PbAs2S4 (Pnma): matching a target band gap by varying the pressure

The task was to set the pressure so that PbAs2S4 (Pnma) had a band gap of 0.60 eV, within 0.01 eV. Calculations with PBE in SIESTA answered it. The answer had to come from runs at 0, 2, 4 and 8 GPa. Those were the only settings allowed.

The search began at 0 GPa, which gave 0.71 eV.

The first run sat at the edge of the available settings, and its value came out too high. That left one side to search. 2 GPa came next and gave 0.60 eV.

The target was 0.60 eV, and this result fell within the tolerance. The search ended.